**Finding a crystal with a chosen maximum zone-centre phonon frequency without LO shift among crystals of space group P3m1**

The task is to find, among 8 crystals of space group P3m1, a crystal with a maximum zone-centre phonon frequency without LO shift of 608.07 cm⁻¹ give or take 20.00 cm⁻¹. We work through the candidates one by one, using PET-OMat-S in UPET. Earlier calculations provide the bulk modulus of every candidate, as listed here.

```
candidate    bulk modulus (GPa)
Mn3Cu2PtSb3                80.2
In2NiAgAu                  85.3
YScGaN3                   174.1
TiWC                      223.3
Zr2NbMo3N6                259.3
In3P2N                     68.7
Mn2CdHgS4                  56.5
Be2CdHgSe4                 53.0
```

We can use what earlier results tell us about crystals of space group P3m1. In these, the ones with a higher bulk modulus mostly also have a higher maximum zone-centre phonon frequency without LO shift, and this steers the search.

1. Our first calculation is for Be2CdHgSe4, with a result of 532.40 cm⁻¹.
2. The result is below the target. We therefore move to a higher bulk modulus and try In2NiAgAu (85.3 GPa), which gives 192.10 cm⁻¹.
3. The result for In2NiAgAu moved away from the target, against the rule of thumb, so bulk modulus is not all that matters. The search goes on. We are too low, which points to a crystal with a higher bulk modulus. With 259.3 GPa, Zr2NbMo3N6 fits, and it gives 600.83 cm⁻¹.

This is the crystal that meets the target, found after three runs.